Finding the biaxial strain in the (0001) plane that sets the mean nearest-neighbour distance of InN (wurtzite)

At which biaxial strain in the (0001) plane does the mean nearest-neighbour distance of InN (wurtzite) reach 2.1361 Å, within 0.0010 Å? Calculations with PBEsol in Quantum ESPRESSO 7.5 answer this. Only the values -2.4, -1.6, -0.8 and 0 % can be sampled in the calculations.

The search begins at -0.8 %, which gives 2.1505 Å.

The last value was too high. It is known that stretching a crystal usually moves its atoms apart. This points to -2.4 % as the next setting. The run gave 2.1354 Å.

The value is within the tolerance. No further runs are needed. The search took two runs.